This search looks for a crystal with a mean nearest-neighbour distance of 2.927 Å, within 0.020 Å, among 10 crystals that contain germanium. Each candidate is calculated separately with PET-OMat-S as implemented in UPET 0.3.1. The mean atomic mass of each candidate is already known and is listed below.

```
candidate      structure  mean atomic mass (u)
GeSnBi2Sb2Te8         P2                133.83
Ti3Ge              Pm-3n                 54.06
Ni3RuSi2Ge2           Pm                 59.82
VMoGe4            Pmc2_1                 72.90
Ta4V6SiGe          P-3m1                 94.18
Ag2HgGeTe3Se        Ama2                118.84
MgGa2AgGe2          P3m1                 69.48
Cu2GeTeS2           Imm2                 65.24
Ge3Sn3C2             R3m                 74.76
Hf2TaGeO8           Pmm2                 61.55
```

Earlier results for crystals that contain germanium show that those with a higher mean atomic mass mostly have a larger mean nearest-neighbour distance. This guides the choice of candidates.

For the first candidate, Ag2HgGeTe3Se, the mean nearest-neighbour distance comes out as 2.645 Å. The result is too low. The next candidate therefore has a higher mean atomic mass: GeSnBi2Sb2Te8, at 133.83 u, which gives 2.930 Å. With this result the target of 2.927 Å is met within the tolerance, and the search among the crystals ends here.